The share of S replaced by Te at which Mo2SeS3 (single layer) has a band gap of 1.49 eV (tolerance 0.06 eV) is determined from a series of WC calculations with PySCF 2.15.1. Lattice parameters and atomic positions come from an earlier relaxation with HSE06. Calculations are available only at 0, 16.7, 66.7, 83.3 and 100 %.

An initial calculation at 0 % gives 1.64 eV.

The value from the first run, taken at the outermost setting, was too high. This left one side of the range open, and 16.7 % was tried next, with the result 1.59 eV.

The straight line through the previous two results meets the target at roughly 50 %, so the next run is at 66.7 %, the closest setting available. It gives 1.31 eV.

No setting meets the tolerance. The neighbouring settings 16.7 % and 66.7 % bracket the target 1.49 eV, but neither result is close enough. The closest is 16.7 %, with 1.59 eV. Linear interpolation between the two results reaches the target at about 35 %.